For ZrNb2MoO8 (Pmm2), the strain along [010] under uniaxial stress is sought at which the uniaxial stress comes to 7.19 GPa, with a tolerance of 0.80 GPa. Each run uses PBEsol as implemented in VASP. The available runs are restricted to the settings -3, -1.5, +1.5 and +3 %.

The first run, at -3 %, gives -7.57 GPa. It is known that more stretching needs more tensile stress. With the present value too low, the appropriate next setting is +1.5 %, and it gives 3.48 GPa. The last two results, joined by a straight line, reach the target at roughly +3.0 %. At +3 %, the nearest available setting, the result is 7.62 GPa. The value is within the tolerance of the target, so the search stops here, after three runs in total.

Listed in chronological order, the runs were as follows.

```
strain (%)  uniaxial stress (GPa)
-3                          -7.57
1.5                          3.48
3                            7.62
```